### Search for the share of Se replaced by S that yields a target formation energy in BiSbTeSe2 (P2/m)

A target formation energy of -0.204 eV/atom for BiSbTeSe2 (P2/m), within 0.001 eV/atom, is approached by varying the share of Se replaced by S, with each run computed using LDA in CP2K 2026.2. Calculations were restricted to 0, 25, 50, 75 and 100 %.

A value of -0.212 eV/atom results from the initial calculation at 50 %.

Since the value is too low and its dependence on the setting is not yet known, a run at 0 % is added, giving -0.204 eV/atom. The result falls within the tolerance, and the search was terminated at this point.